### Dependence of the volume per atom of AlIr (CsCl type) on pressure

At which pressure does the volume per atom of AlIr (CsCl type) come to 12.942 Å³, within a tolerance of 0.020 Å³? This is established through calculations with PET-OMAD-S using UPET 0.3.1. The set of permitted settings comprises 0, 2.5, 5 and 7.5 GPa and nothing beyond these.

The first run, at 0 GPa, gives 13.353 Å³. It is known that pressure lowers the volume per atom. As the value at this stage is too high, the search proceeds to 5 GPa, which gives 13.075 Å³. According to a linear estimate from the last two runs, the target lies at about 7.4 GPa. The calculation is carried out at 7.5 GPa, the nearest available setting, and produces 12.948 Å³. This value lies within the tolerance, and the search concludes.